Goal: the biaxial strain in the (0001) plane at which the elastic constant C12 of MgZnO2 (R3m) reaches 109.92 GPa, within 0.80 GPa. Calculations with PBEsol in Quantum ESPRESSO 7.5 answer this. Calculations can be run at -0.75, 0, +0.75 and +1.5 % and at no other settings.

We start at 0 % and obtain 105.05 GPa. This falls short of the target. To learn the direction, we run at +1.5 % and get 93.53 GPa. The last two runs, joined by a straight line, point to about -0.63 %. The nearest setting available is -0.75 %, which gives 110.39 GPa. This is close enough to the target, and the search ends after three runs.